The question addressed here is at which biaxial strain in the (001) plane the minimum direct gap of La2ScAlO6 (I4/m) equals 5.05 eV to within 0.02 eV. Calculations with HSE06 in VASP are used to answer it. The calculations used structures previously relaxed with r2SCAN. The available runs are restricted to the settings 0, +1, +2 and +3 %.

The first run, at +2 %, gives 5.15 eV. This is above the target, and a single run does not show in which direction to move. A second run is therefore made at 0 %. It gives 4.93 eV. Drawing a straight line through the two most recent results gives about +1.1 % for the target. The run at +1 %, the nearest available setting, gives 5.04 eV. With this result the target of 5.05 eV is met within the tolerance, and the search ends.